Among 11 crystals of space group I-4, we look for a formation energy of -0.2965 eV/atom, with a tolerance of 0.0400 eV/atom. The formation energy is calculated with LDA in Quantum ESPRESSO 7.5, one crystal after another.

The known mean atomic mass of each candidate is given in the following table.

| candidate | mean atomic mass (u) |
|---|---|
| SiGe5N8 | 36 |
| ZnAlCdAgS4 | 55 |
| Pd3P | 88 |
| LiAgB2S4 | 33 |
| Si5GeN8 | 23 |
| ZrHfTiGeO8 | 43 |
| Ga5As4P | 68 |
| Pd3Sb | 110 |
| AlInAg2Te4 | 108 |
| ZnAlGaSe4 | 68 |
| In2CdTe4 | 122 |

For crystals of space group I-4, earlier results suggest that the mean atomic mass and the formation energy tend to rise together. That helps in choosing which candidate to try. Our first choice is ZnAlCdAgS4, with a result of -0.8098 eV/atom. This is too low, so we go to a crystal with a higher mean atomic mass: Ga5As4P, whose mean atomic mass is 68 u. It gives -0.3332 eV/atom. This crystal meets the target of -0.2965 eV/atom, so the search stops after two runs.